At which biaxial strain in the (110) plane does the volume per atom of GeSn (zinc blende) reach 29.75 Å³, within 0.03 Å³? We answer this with PET-OMat-S calculations in UPET 0.3.1. Only the settings -1.5, -1, -0.5 and 0 % are available, so the search is limited to these values.

We start at 0 % and get 29.99 Å³. Our value is too high, and stretching a crystal usually gives it more volume. The search therefore moves to −1 %, where we get 29.56 Å³. Following a straight line through the two latest results, the target should lie near −0.56 %. The run at −0.5 %, the nearest setting, gives 29.77 Å³. The result matches the target within the tolerance, so we stop here.